**Finding the biaxial strain in the (11-20) plane at which CoPdSO (R3m) reaches a target density**

At which biaxial strain in the (11-20) plane does the density of CoPdSO (R3m) come to 6.519 g/cm³, within 0.010 g/cm³? This was determined from PBE calculations in CP2K. Within this study, runs can be made at -2, -1, 0, +1 and +2 % and at no other setting.

At -2 %, the initial calculation yields 6.804 g/cm³. At this stage the result was too high. It is known that stretching a crystal usually lowers its density, so -1 % was chosen next, giving 6.735 g/cm³. A straight line through the last two runs reaches the target at about +2.1 %. The nearest available setting, +2 %, gives 6.524 g/cm³. The result agrees with the target of 6.519 g/cm³ within the tolerance, so the search stopped here.